Task: find, among 12 films that contain aluminium, a crystal whose work function is 4.265 eV (tolerance 0.030 eV). Method: PBEsol, program: GPAW, one candidate per run. Earlier calculations give the mean nearest-neighbour distance for each candidate, as listed below.

\begin{tabular}{lrrr}
\hline
candidate & crystal structure & film & mean nearest-neighbour distance (Å) \\
\hline
AlB2(11-20) & P6/mmm & 10.5 Å & 1.9141 \\
VAl3(100) & I4/mmm & 7.5 Å & 2.6433 \\
Mn2AlB2(100) & Cmmm & 5.7 Å & 1.9940 \\
Al2In(11-20) & CdI2 type & 7.5 Å & 2.8192 \\
Al5Cu3Ir(010) & Imm2 & 13.0 Å & 2.4923 \\
Al4CuPt(11-20) & R-3m & 4.1 Å & 2.4587 \\
Ba3Al2Si2(100) & Immm & 4.3 Å & 2.8042 \\
Zn2Al10Cd3(100) & – & 7 Å, Zn at the surface & 2.7292 \\
LaAl3Au(100) & I4mm & 6.5 Å & 2.6951 \\
Al2Pt(111) & antifluorite & 10.2 Å & 2.5150 \\
Al2Ru(001) & Fddd & 6.6 Å & 2.5720 \\
Al2CuRu(110) & Cmme & 8.6 Å & 2.5028 \\
\hline
\end{tabular}

Among films that contain aluminium, a larger mean nearest-neighbour distance has mostly gone with a smaller work function in earlier results. The search uses this as a guide.

First candidate: AlB2(11-20), with 4.755 eV. To lower the result, Mn2AlB2(100) is taken next, with a larger mean nearest-neighbour distance of 1.9940 Å. It gives 4.285 eV. The tolerance is met, and the search ends with this crystal.